The goal is a bulk modulus of 50.82 GPa, within 5.00 GPa, and the candidates are 9 crystals that contain indium. Calculations with MACE-MPA-0 in MACE 0.3.16 are done for one candidate at a time. From earlier calculations, the formation energy is already known for each candidate. The values are as follows.

```
candidate           formation energy (eV/atom)
AlInB4N6 (Cm)                            -0.60
Al3Ga2InAs6 (P31m)                       -0.39
Y2Sc4AlInN8 (P-1)                        -1.43
In2AgAu2 (P-3m1)                         -0.17
Al2Ga2InAsP4 (Cm)                        -0.44
AlGaIn4As6 (Cm)                          -0.28
InAgSb2 (P-6m2)                           0.06
Li4In2CoCu (R3m)                         -0.12
In2BAsP2 (Imm2)                          -0.04
```

Since earlier results for crystals that contain indium mostly pair a higher formation energy with a lower bulk modulus, the formation energy of each candidate serves as a guide to its bulk modulus.

A first calculation for AlGaIn4As6 gives a bulk modulus of 56.16 GPa. The result is above the target. We therefore move to a crystal with a higher formation energy, namely In2AgAu2 (-0.17 eV/atom), which gives 63.86 GPa. For In2AgAu2, the value moved away from the target rather than toward it. The formation energy is therefore not all that counts, and the search goes on. Since the value is too high, the next choice is Li4In2CoCu, with a higher formation energy of -0.12 eV/atom. The result is 46.93 GPa. Li4In2CoCu meets the target with 46.93 GPa, after three runs.